This search looks for the share of F replaced by Cl that brings the density of LuYF6 (Fm-3m) to 3.9 g/cm³, within 0.1 g/cm³, using r2SCAN in VASP 6.6.1. Runs are possible only at 0, 33.3, 50, 83.3 and 100 %.

The first run, at 100 %, gives 2.8 g/cm³. 83.3 % comes next, because the first run, made at an extreme setting, gave too low a value and left settings on one side only. Result: 3.0 g/cm³. A straight line through the last two runs reaches the target at about 8 %. The nearest available setting is 0 %, which gives 3.9 g/cm³. Target reached within the tolerance after three runs, so no further runs are needed.